The question addressed was at what thickness of a film with (001) faces the work function of CaSi (Cmcm) would be 3.42 eV, with a tolerance of 0.01 eV. It was answered by a series of PBE calculations in VASP 6.6.1. The calculations were restricted to 5.8, 7.8, 9.7 and 11.7 Å, and no other settings were available.

At 5.8 Å, the initial calculation yielded 3.48 eV.

Because the opening run sat at an extreme of the range and its result exceeded the target, the search continued from the one side left open. Setting 7.8 Å was tried next and yielded 3.44 eV.

Although the previous step moved towards the target, it fell short, and a run at 9.7 Å followed. The result was 3.41 eV.

The value was within the tolerance, so the search concluded after three runs.